The task is to find, among 15 crystals of space group Cm, a crystal whose effective electron mass is 0.498 mₑ. A deviation of 0.020 mₑ is allowed. The calculations use SCAN in VASP 6.6.1, one crystal after another. Structure relaxation was done earlier, with r2SCAN.

Earlier calculations give the minimum direct gap of each candidate. They are listed below.

| candidate | minimum direct gap (eV) |
|---|---|
| ZnHgS2 | 0.756 |
| Zn3SeS2 | 2.218 |
| Al3InSb3As | 0.564 |
| TiSn3Se4S4 | 0.423 |
| GaAl3N4 | 4.075 |
| Zn5HgSe2S4 | 1.261 |
| Zn2Cd3HgS6 | 1.258 |
| Be5HgTe6 | 1.994 |
| Al3BN4 | 4.092 |
| Zn2SeS | 2.141 |
| CdSnO3 | 0.614 |
| Mg2SeS | 3.566 |
| Al2In4SbAs5 | 0.404 |
| AlGa2SbAs2 | 0.745 |
| Sc3Al3Ga2N8 | 2.032 |

Earlier results for crystals of space group Cm show that those with a larger minimum direct gap mostly have a larger effective electron mass. We use this to choose the next candidate. Start with Zn2Cd3HgS6. Its effective electron mass is 0.144 mₑ. The value falls short of the target. Next is Mg2SeS, with a larger minimum direct gap, namely 3.566 eV. The calculation gives 0.248 mₑ. The result lies below the target. So we turn to Al3BN4, which has a larger minimum direct gap of 4.092 eV. Its value is 0.492 mₑ. This is the crystal sought. We found it after three runs.